# Search among crystals of space group P-43m for a specified volume per atom

The aim is to identify which of 14 crystals of space group P-43m has a volume per atom of 30.19 Å³, within 1.00 Å³. The volume per atom is calculated for one candidate at a time with r2SCAN+D3(BJ) in VASP 6.6.1.

Known values of the mean atomic mass for all candidates are given in the following table.

| candidate | mean atomic mass (u) |
|---|---|
| Al4SbAs3 | 56.8 |
| PbBr4 | 105.4 |
| BeCu3Te4 | 88.8 |
| SiGe3C4 | 36.8 |
| In4SbAs3 | 100.7 |
| Ga3AlN4 | 36.5 |
| Al4Sb3As | 68.5 |
| PbI4 | 143.0 |
| Ga4Sb3P | 84.4 |
| SnI4 | 125.3 |
| Cu4SnN4 | 47.7 |
| SnCl4 | 52.1 |
| In4Sb3P | 106.9 |
| Ga4SbAs3 | 78.2 |

Among crystals of space group P-43m, a higher mean atomic mass has mostly been found together with a larger volume per atom in earlier results, and the search is guided accordingly.

The search begins with Cu4SnN4, giving 11.76 Å³.

Being below the target, the result points to a higher mean atomic mass. For In4SbAs3 (mean atomic mass 100.7 u), the calculation gave 29.69 Å³.

With this result inside the tolerance, the search among the crystals was concluded after two runs.